**Finding the biaxial strain in the (0001) plane that gives VCu3SeS3 (R3m) the wanted volume per atom**

I want to know at which biaxial strain in the (0001) plane the volume per atom of VCu3SeS3 (R3m) comes to 19.486 Å³, within 0.020 Å³. To find out, I run PBEsol calculations in VASP 6.6.1. The settings at which I am able to carry out runs are 0, +0.75, +1.5 and +2.25 %.

A run at 0 % comes first, and it yields 19.325 Å³. My result is too low at this point. Since stretching a crystal usually gives it more volume, the next setting should be +0.75 %. It gives 19.486 Å³. This is within the tolerance, so the search ends here.